Here the goal is an ionisation energy of 8.5 eV, to within 0.1 eV, among 12 films that contain silicon. I did the calculations one by one with PBE+D3(BJ) in VASP. The structures were relaxed beforehand with PBEsol, not with the method used for these values.

The table below lists the band gap of every candidate, as known from earlier calculations.

| candidate | crystal structure | film | band gap (eV) |
|---|---|---|---|
| SnGeSiC(11-20) | P3m1 | 3.7 Å | 0.75 |
| SiGeO4(010) | Cmmm | 15.3 Å | 2.17 |
| SiGe2Sn(100) | Pmn2_1 | 10.3 Å, H-capped | 0.92 |
| SiO2(0001) | P3_221 | 7.3 Å | 3.66 |
| Si15Sb2N18(0001) | – | 7 Å, Sb at the surface | 1.47 |
| Si3SnC4(11-20) | P3m1 | 8.0 Å | 0.55 |
| SnSiO4(010) | Cmmm | 12.9 Å | 1.54 |
| Al2SiGeO7(010) | Cm | 11.8 Å | 2.94 |
| SiGeN2O(100) | P2_1 | 19.2 Å | 2.99 |
| SiC(110) | zinc blende | 9.2 Å, H-capped | 2.02 |
| SiGeSn(001) | C2/m | 16.0 Å, H-capped | 0.59 |
| Si3N4(0001) | P6_3/m | 5.8 Å | 2.28 |

Earlier results for films that contain silicon suggest that the ionisation energy is mostly higher when the band gap is larger. That guided my choice.

I began with Si3SnC4(11-20). Its ionisation energy comes out at 5.0 eV.

To bring the value up, SiGeN2O(100) is chosen for its larger band gap (2.99 eV). Result: 6.8 eV.

The value is too low, so SiO2(0001) is tried next for its larger band gap of 3.66 eV. It gives 8.5 eV.

This crystal is the one I was searching for.